The pressure is varied until the Fermi velocity of ZrN (rock salt), calculated with MS2 in GPAW 26.7.0, lies within 0.020 ×10⁵ m/s of 10.504 ×10⁵ m/s. Calculations are available only at 0, 2.5, 5 and 10 GPa.

Starting at 10 GPa, the value is 10.741 ×10⁵ m/s. At the first setting, which lies at one end of those available, the value is too high. It follows that the next candidate is 5 GPa. This run gives 10.587 ×10⁵ m/s. The last two runs, joined by a straight line, point to about 2.3 GPa. At 2.5 GPa, the nearest available setting, the value is 10.506 ×10⁵ m/s. At 2.5 GPa, with 10.506 ×10⁵ m/s, the target of 10.504 ×10⁵ m/s is met after three runs.